Crystals of space group Amm2 that contain phosphorus: picking a crystal by its volume per atom

Among 13 crystals of space group Amm2 that contain phosphorus, you look for a volume per atom of 27.994 Å³, with a tolerance of 0.500 Å³. The calculations run one by one in UPET with PET-MAD-S 1.6+D3(BJ).

The table below lists the mean atomic mass of every candidate, which is already known.

<table>
<tr><th>candidate</th><th>mean atomic mass (u)</th></tr>
<tr><td>AlIn3Sb2P2</td><td>85</td></tr>
<tr><td>Li5PS4Cl2</td><td>22</td></tr>
<tr><td>AlIn3Sb3P</td><td>96</td></tr>
<tr><td>Al2B4PN5</td><td>17</td></tr>
<tr><td>Ga4AsP3</td><td>56</td></tr>
<tr><td>Al4SbP3</td><td>40</td></tr>
<tr><td>Al2Ga2AsP3</td><td>45</td></tr>
<tr><td>Ga4SbP3</td><td>62</td></tr>
<tr><td>In4SbP3</td><td>84</td></tr>
<tr><td>AlInB2P4</td><td>36</td></tr>
<tr><td>MoGeP2F4</td><td>38</td></tr>
<tr><td>Al2In2SbP3</td><td>62</td></tr>
<tr><td>Al4AsP3</td><td>34</td></tr>
</table>

Past results for crystals of space group Amm2 that contain phosphorus guide the search. In these crystals a higher mean atomic mass mostly means a larger volume per atom.

First you compute Li5PS4Cl2 and get 17.908 Å³. The result lies below the target. You move to a higher mean atomic mass and pick Ga4SbP3 (62 u), which yields 21.913 Å³. The value is too low. Next is AlIn3Sb3P, whose mean atomic mass of 96 u is higher, and the result is 30.618 Å³. The last two points suggest, on a straight line, a mean atomic mass of roughly 86 u. Among the remaining crystals AlIn3Sb2P2 is closest, at 85 u. Its result is 28.200 Å³. The value is close enough to 27.994 Å³, so this crystal is the answer.